A target band gap among crystals of space group P3m1 that contain sulfur

The search covers 8 crystals of space group P3m1 that contain sulfur for a band gap of 0.795 eV, within 0.080 eV. Each candidate is run separately with r2SCAN+D3(BJ) in GPAW 26.7.0. All crystal structures had been relaxed with another method, PBE, before these runs. Each candidate's mean atomic mass is known beforehand and listed below.

| candidate | mean atomic mass (u) |
|---|---|
| MgCdSeS | 61.94 |
| Cu2SeS | 59.53 |
| ZnS | 48.72 |
| Cd2Hg2TeS3 | 106.22 |
| Mg2Cd2TeS3 | 62.15 |
| ZnHgS2 | 82.52 |
| Zn2CdHgS4 | 71.50 |
| MgZnCdS3 | 49.71 |

The choice is guided by earlier results for crystals of space group P3m1 that contain sulfur: a higher mean atomic mass has mostly come with a smaller band gap.

First candidate: Cd2Hg2TeS3, with a band gap of 0.000 eV. The result is too low. Next comes ZnHgS2, whose mean atomic mass is lower (82.52 u). It gives 0.803 eV. This crystal is the one the search was looking for.